The target is a minimum direct gap of 1.85 eV for Zn4Te2SeS (Amm2), to within 0.01 eV. Runs with HSE06@PBE in GPAW at different values of the pressure are used to locate it. Structural relaxation had been done separately, with PBEsol, prior to the calculations reported here. Only the settings 0, 2, 4 and 6 GPa were available for the runs.

At 0 GPa, the starting point, the result is 1.79 eV. With the first run at the extreme setting and its value too low, there is no room to move outward. The search proceeds with 2 GPa and obtains 1.85 eV. This is within the tolerance, and the search ends with two runs in total.